For NaH (CsCl type), we look for the volume per atom at which the pressure equals −0.2 GPa within 0.2 GPa. Each run uses r2SCAN in VASP 6.6.1. The setting must come from the list 11.851, 12.387, 12.614, 12.903 and 13.364 Å³, as these are the only values at which a run is possible.

We begin at 11.851 Å³ and obtain 1.5 GPa.

So far the value is too high. Given that a smaller volume means a higher pressure, the search turns to 12.614 Å³, where the calculation yields −0.3 GPa.

With −0.3 GPa at 12.614 Å³, we reach the target. The search takes two runs in all.